**Dependence of the strain normal to the plane of CuO (P4_2/mmc) on biaxial strain in the (001) plane**

For CuO (P4_2/mmc), the biaxial strain in the (001) plane is sought that gives a strain normal to the plane of -1.0 % to within 0.1 %. Each setting is evaluated with PBE in CP2K. Runs can be carried out at -1.5, -0.75, +0.75 and +1.5 %, and at no other settings.

The first run, at +0.75 %, gives -0.5 %.

It is known that a crystal that is stretched in a plane usually gets thinner across it. With the current value too high, the search therefore continues at +1.5 %, where the result is -1.0 %. Since the target of -1.0 % is met within the tolerance, the search stops here.